Target: a density of 7.7 g/cm³, within 0.4 g/cm³. Candidates: 10 crystals of the Cu3Au type. Method: CHGNet 0.3.0 in the chgnet package, one calculation at a time.

The table gives the mean atomic mass, known for all candidates.

| candidate | mean atomic mass (u) |
|---|---|
| Cu3Pd | 74.3 |
| Ni3Si | 51.0 |
| Ni3Sn | 73.7 |
| FePd3 | 93.8 |
| GdIn3 | 125.4 |
| Ag3Pt | 129.7 |
| Pd3Sn | 109.5 |
| AuPt3 | 195.6 |
| GaPt3 | 163.7 |
| Au3Pt | 196.5 |

Earlier results for crystals of the Cu3Au type show a trend. Those with a higher mean atomic mass mostly have a higher density. This guides the choice.

For Au3Pt, the first candidate, the calculation gives 18.7 g/cm³. The result is above the target. So the next pick is Ni3Sn, with a lower mean atomic mass of 73.7 u. It gives 9.4 g/cm³. Linear estimate from the last two results: a mean atomic mass of about 51.3 u. The nearest remaining candidate is Ni3Si (51.0 u). Result: 7.9 g/cm³. The tolerance is met, so this is the crystal we wanted.